In this protocol the share of Li replaced by Na is varied until the band gap of LiCuCl2 (P3m1), calculated with PBE in GPAW, matches 1.21 eV within 0.03 eV. The setup permits computations at 0, 33.3, 66.7 and 100 %, and no further settings are included in the series.

Starting at 0 %, we obtain 1.43 eV.
With the first run placed at the outermost setting and its result above the target, every remaining candidate lies on one side. The next step is 66.7 %, and it gives 1.13 eV.
Fitting a straight line to the last two results suggests a setting of about 49 %. The run at 33.3 %, which is closest to this estimate, gives 1.27 eV.
Between the neighbouring settings 33.3 % and 66.7 % the result passes the target of 1.21 eV, but neither lies within the tolerance, so no setting is found. The nearest is 33.3 %, which gives 1.27 eV. A linear interpolation between the two results reaches the target at roughly 48 %.